# Setting the lattice parameter c of SrAl2Si2 (P-3m1) by means of the pressure

To find the pressure that gives SrAl2Si2 (P-3m1) a lattice parameter c of 7.10 Å within 0.01 Å, I ran a series of PBE+D3 calculations with CP2K. Only a fixed set of settings could be run, namely 0, 1.5, 3 and 6 GPa.

I began at 0 GPa, which gave 7.36 Å. The last result was too high, and because pressure usually shortens the lattice parameters, the following run used 3 GPa. It returned 7.22 Å. From a straight line through the previous two runs, I estimated about 5.6 GPa. The nearest setting available was 6 GPa, where the value came out as 7.10 Å. This is within the tolerance, so the search ended there after three runs.